**Which strain along [110] under uniaxial stress gives ZnNiCu2 (P4/mmm) the right Fermi velocity**

Here we're looking for the strain along [110] under uniaxial stress that gives ZnNiCu2 (P4/mmm) a Fermi velocity of 6.453 ×10⁵ m/s, within 0.010 ×10⁵ m/s. The calculations are done with optB88-vdW in CP2K 2026.2. The atomic positions and cells were relaxed with PBE first. Keep in mind that the choices are -0.8, 0, +0.8 and +1.6 %. We can't do a run at any other setting.

First try: +1.6 %, which gives 6.502 ×10⁵ m/s. Too high on the first try, and that was at the end of the range, so there is nothing further in that direction. We go to +0.8 %, which comes out at 6.447 ×10⁵ m/s. That lands inside the tolerance around the target of 6.453 ×10⁵ m/s, so we stop. For the record, interpolation between the runs puts exactly 6.453 ×10⁵ m/s at about +0.887 %.